Tuning the minimum direct gap of Zn2As2O7 (C2/m) by biaxial strain in the (010) plane

Calculations with r2SCAN in VASP 6.6.1 were used to locate the biaxial strain in the (010) plane at which the minimum direct gap of Zn2As2O7 (C2/m) came to 2.96 eV, within 0.01 eV. Only the settings -2, -1, 0, +1 and +2 % were available for the calculations.

We started at +1 % and obtained 3.05 eV. The first value was too high. To find the direction of change, a run at −1 % was added, yielding 3.19 eV. Drawing a straight line through the last two points gave an estimate of about +2.3 %. The nearest available setting was +2 %, which gave 2.96 eV. This value fell within the tolerance, so the search was concluded after three runs.